We have 14 antimony-doped crystals that contain sulfur to choose from. We want one with a substitution energy of 3.60 eV, give or take 0.10 eV. Each candidate is calculated in turn with PBEsol in VASP 6.6.1. We already know the change in volume per atom of each candidate from earlier calculations:

| candidate | crystal structure | defect | change in volume (%) |
|---|---|---|---|
| ZnCo2S4 | spinel | Sb-doped, cell of 28 atoms | 3.9 |
| Pb4Se3S | R-3m | Sb-doped, cell of 32 atoms | 0.2 |
| SnSeS | Imma | Sb-doped, cell of 24 atoms | -0.4 |
| Cd4TeS3 | P3m1 | Sb-doped, cell of 32 atoms | 1.6 |
| ZnHgS2 | R3m | Sb-doped, cell of 28 atoms | 3.2 |
| Mg2Zn2BeS5 | R3m | Sb-doped, cell of 40 atoms | 2.0 |
| CdSnS3 | R32 | Sb-doped, cell of 30 atoms | 0.7 |
| Mg3TeSeS | P3m1 | Sb-doped, cell of 24 atoms | 2.0 |
| MgZnSeS | P3m1 | Sb-doped, cell of 36 atoms | 1.3 |
| Be3CdSe3S | R3m | Sb-doped, cell of 32 atoms | 2.6 |
| Cd5HgTe3S3 | P3m1 | Sb-doped, cell of 36 atoms | -0.2 |
| TiS2 | I4_1/amd | Sb-doped, cell of 24 atoms | 4.0 |
| SnPbSeS | R3m | Sb-doped, cell of 28 atoms | -0.6 |
| GeCS4 | I-4 | Sb-doped, cell of 30 atoms | 2.6 |

We can lean on earlier results for antimony-doped crystals that contain sulfur. In those, crystals with a larger change in volume per atom mostly had a higher substitution energy. The choice follows this trend. We start with Sb-doped GeCS4. The result is 1.47 eV. The result is too low. We move to a larger change in volume per atom and take Sb-doped TiS2 (4.0 %). It gives 3.67 eV. The search is over after two runs: this crystal is the one we were looking for.